At which pressure does the density of KCrF3 (cubic perovskite) reach 3.808 g/cm³, within 0.020 g/cm³? We answer this with PBEsol calculations in VASP. Calculations are available only at 0, 2, 4, 6 and 8 GPa.

A first calculation at 4 GPa returns 3.675 g/cm³.

8 GPa is chosen next because the value is too low and pressure raises the density. This run gives 3.818 g/cm³. The result is close enough to the target of 3.808 g/cm³, so no further runs are needed.